# Which of the crystals of space group P6_3mc has the wanted band gap

Among 11 crystals of space group P6_3mc, we looked for one with a band gap of 2.0 eV, within 0.1 eV. The band gap was calculated with WC in FLEUR, candidate by candidate. We did not relax the structures here. That had been done earlier with r2SCAN.

We already had the mean atomic mass of all candidates. Here it is.

```
candidate  mean atomic mass (u)
NbNiGe                       75
KSnP                         63
SiC                          20
K2NaSb                       56
Li2SeS                       31
MgZn2O3                      34
ZrC                          52
ZrNiGe                       74
KSnSb                        93
TaNiGe                      104
ZnS                          49
```

Among crystals of space group P6_3mc, a higher mean atomic mass had mostly gone with a smaller band gap in earlier results. We used this to choose.

We started with ZrNiGe. It gave 0.0 eV. That was too low. So a crystal with a lower mean atomic mass came next: SiC, with 20 u. It gave 1.9 eV. This crystal met the target of 2.0 eV. The search ended.